Which of 13 crystals of space group Cm has a Young's modulus of 116.28 GPa, within 9.00 GPa? Candidates are calculated one after another with PET-OMat-S in UPET. The table lists the volume per atom for each candidate, known from earlier calculations.

<table>
<tr><th>candidate</th><th>volume per atom (Å³)</th></tr>
<tr><td>Ta3NbN4O4</td><td>13.81</td></tr>
<tr><td>SiGe3</td><td>22.89</td></tr>
<tr><td>Si7Ge3C2</td><td>17.28</td></tr>
<tr><td>AlB3AsN3</td><td>10.65</td></tr>
<tr><td>Sc2AlGaIn2N6</td><td>13.77</td></tr>
<tr><td>LuScC3N6</td><td>11.69</td></tr>
<tr><td>Co3RhRu</td><td>11.97</td></tr>
<tr><td>Fe2CoNiB2</td><td>8.89</td></tr>
<tr><td>Fe2NiPdPt2</td><td>13.05</td></tr>
<tr><td>Hf2NbVN4</td><td>11.04</td></tr>
<tr><td>Ag2HgSnSe2S2</td><td>27.16</td></tr>
<tr><td>NiPd2RuSi8</td><td>15.17</td></tr>
<tr><td>MgZnCd2S4</td><td>23.84</td></tr>
</table>

Within crystals of space group Cm, earlier results link a larger volume per atom to a lower Young's modulus in most cases, which guides the choice of candidates.

For MgZnCd2S4, the first candidate, the calculation gives 55.58 GPa.

Since the result falls short of the target, Si7Ge3C2 follows, its volume per atom being smaller at 17.28 Å³. The result is 159.10 GPa.

Too high a value calls for a larger volume per atom. The candidate SiGe3, with 22.89 Å³, is calculated next and gives 114.20 GPa.

This is the crystal the search was looking for, found after three runs.